Our goal is a crystal with a band gap of 0.5 eV, within 0.1 eV, chosen from 10 crystals that contain tellurium. The calculations use PBEsol in VASP, and we run them for one candidate at a time.

The table below lists the formation energy of each candidate, known from earlier calculations.

| candidate | formation energy (eV/atom) |
|---|---|
| Cd4Sn2Te3Se3 (Cm) | -0.363 |
| Hg2TeSe (P3m1) | -0.151 |
| Hg8Te7S (Pmmm) | -0.051 |
| SbAsTe2Se (Imm2) | 0.027 |
| KLiTe (P6_3/mmc) | -1.021 |
| TeSO6 (R-3) | -0.718 |
| Zn2Cd2Te3S (Cm) | -0.424 |
| Mg4HgTe5 (R3m) | -0.681 |
| GaAgTe2 (I-42d) | -0.227 |
| GeBiSbTe4 (C2/m) | -0.016 |

Earlier calculations on crystals that contain tellurium show a trend that guides our choice: crystals of this kind with a higher formation energy mostly have a smaller band gap. First we take Hg2TeSe, for which the band gap is 0.0 eV. Too low, so next comes Cd4Sn2Te3Se3 with a lower formation energy of -0.363 eV/atom, giving 0.0 eV. Since the value is too low, a crystal with a lower formation energy is chosen next. This is Mg4HgTe5, with -0.681 eV/atom, and it gives 0.8 eV. Since the value exceeds the target, the next candidate should have a higher formation energy. The calculation for Zn2Cd2Te3S, whose formation energy is -0.424 eV/atom, gives 0.5 eV. This matches the target of 0.5 eV, so this crystal is the one we were looking for. The search took four runs.